# Screening of point defects in crystals that contain sulfur for a target change in volume per atom

Which of 9 point defects in crystals that contain sulfur has a change in volume per atom of −1.6 %, within 0.2 %? Candidates were calculated one at a time using r2SCAN+rVV10+SOC in the unnamed plane-wave code. From earlier calculations, the distance to the site's neighbours was available for every candidate:

| candidate | crystal structure | defect | mean distance to neighbours (Å) |
|---|---|---|---|
| AlAgS2 | P3m1 | Pb-doped, cell of 36 atoms | 2.94 |
| InS | Pnnm | Sb-doped, cell of 32 atoms | 2.80 |
| Sn3Pb3Se5S | P3m1 | Sb-doped, cell of 48 atoms | 2.88 |
| Pb2SeS | P4/mmm | 25% I | 3.22 |
| Hg4TeS3 | P-43m | Bi-doped, cell of 32 atoms | 2.77 |
| PbS | rock salt | Ca-doped, cell of 54 atoms | 2.87 |
| RbLaS2 | R-3m | Y-doped, cell of 28 atoms | 2.80 |
| PtS2 | CdI2 type | 5.56% Sb | 2.62 |
| Bi3Te2S | P-3m1 | Pb-doped, cell of 36 atoms | 3.19 |

Earlier results for point defects in crystals that contain sulfur showed that those with a larger distance to the site's neighbours mostly had a larger change in volume per atom. This trend was used to choose the next candidate.

The first candidate was Sb-doped Sn3Pb3Se5S, with a change in volume per atom of 0.7 %. To bring the value down, a smaller distance to the site's neighbours was needed. Bi-doped Hg4TeS3, at 2.77 Å, was calculated and returned 0.5 %. Too high. The next candidate, PtS2 with 5.56% Sb, had a smaller distance to the site's neighbours (2.62 Å) and gave −1.6 %. The requirement was met, and no further crystals were examined.